Search among crystals of two elements for a target transverse speed of sound

I looked among 13 crystals of two elements for a transverse speed of sound of 0.92 km/s, within 0.10 km/s. The transverse speed of sound was calculated for one candidate after another, with PBEsol in Quantum ESPRESSO 7.5.

I start from the volumes per atom obtained in earlier calculations, which the table below gives for each candidate.

| candidate | structure | volume per atom (Å³) |
|---|---|---|
| SiO2 | I-42d | 15.130 |
| Al5Mo | P6_322 | 15.128 |
| RhRu | P-3m1 | 13.437 |
| SrCa | P4/mmm | 46.038 |
| TiO2 | C2/m | 11.828 |
| In2Te5 | I4/m | 33.031 |
| ZrRh3 | Cu3Au type | 14.889 |
| TaC | rock salt | 10.940 |
| PtSn2 | fluorite | 22.303 |
| RbNa2 | P-3m1 | 51.259 |
| MgTe | rock salt | 25.761 |
| HfSi | Cmcm | 16.655 |
| RuTe2 | Pnnm | 22.755 |

For crystals of two elements, earlier results indicate that a larger volume per atom mostly goes with a smaller value of transverse speed of sound, and I chose the candidates with this in mind.

The first candidate is TiO2, and its transverse speed of sound comes out as 4.14 km/s. That is too high, so I turned next to a crystal with a larger volume per atom: SrCa, whose volume per atom is 46.038 Å³. It gives 1.73 km/s. Too high, so I looked for a larger volume per atom and took RbNa2 (51.259 Å³). The result is 0.97 km/s. I therefore take this crystal as the answer to the search, after three runs in total.